## Matching a wanted mean nearest-neighbour distance for Ga (Cmce) by adjusting the strain along [010] under uniaxial stress

For Ga (Cmce), which strain along [010] under uniaxial stress brings the mean nearest-neighbour distance to 2.476 Å, within 0.001 Å? Each trial is a PBEsol calculation in GPAW. The available settings are -2.4, -1.6, -0.8 and 0 %. There are no runs at any other setting.

First run, at 0 %: 2.495 Å.

Current value: too high. The physics says that stretching a crystal usually moves its atoms apart, so the next setting is −1.6 %, and it yields 2.481 Å.

On a straight line through the last two results, the target sits at about −2.17 %. At −2.4 %, the nearest setting, we get 2.476 Å.

That is within the tolerance, so the search stops here.